Adjustment of biaxial strain in the (100) plane for a prescribed density of Fe3Ni4 (C2/m)

The biaxial strain in the (100) plane at which the density of Fe3Ni4 (C2/m) comes to 8.443 g/cm³, within 0.010 g/cm³, is sought. Calculations were performed with PBE in the unnamed plane-wave code. No settings other than -3, -2, -1 and 0 % were considered in the calculations.

A first run is made at -3 %. It gives 8.717 g/cm³. The next run used -2 %, which gave 8.624 g/cm³. This setting was chosen on the side indicated by physics, since stretching a crystal usually lowers its density and the preceding value was too high. The last two runs, joined by a straight line, place the target at about -0.1 %. At 0 %, the nearest setting available, 8.446 g/cm³ is obtained. The target 8.443 g/cm³ is thereby reached within the tolerance, and no further runs were made.